### A survey of crystals that contain yttrium for a chosen effective electron mass

Out of 10 crystals that contain yttrium, we look for a crystal whose effective electron mass comes to 0.26 mₑ, allowing 0.06 mₑ. Its effective electron mass is computed candidate by candidate with PBEsol in SIESTA. Before the search begins, it helps to recall the band gap of each candidate, which earlier calculations have already provided. These values are given in the following table.

```
candidate         band gap (eV)
La4Y2O9 (R3)              3.931
YAs3O8 (Cm)               1.104
YOF (R-3m)                4.960
Y2ScInN4 (I-4m2)          0.702
YInF6 (P4/mmm)            4.046
YGaN2 (P-4m2)             0.375
YHF2 (P4/mmm)             3.824
RbYTe2 (R-3m)             1.172
YAgTeS (R3m)              1.075
Y4SiO8 (C2/m)             3.352
```

Earlier results for crystals that contain yttrium show that those with a larger band gap mostly have a larger effective electron mass as well. This trend guides the choice of which candidate to try next.

We start with YHF2, for which the calculation gives 1.72 mₑ.

Because the last value is too high, the next candidate should have a smaller band gap. Y2ScInN4, at 0.702 eV, is chosen and yields 0.29 mₑ.

Because this result meets the target of 0.26 mₑ within the tolerance, this crystal is the one the search was after.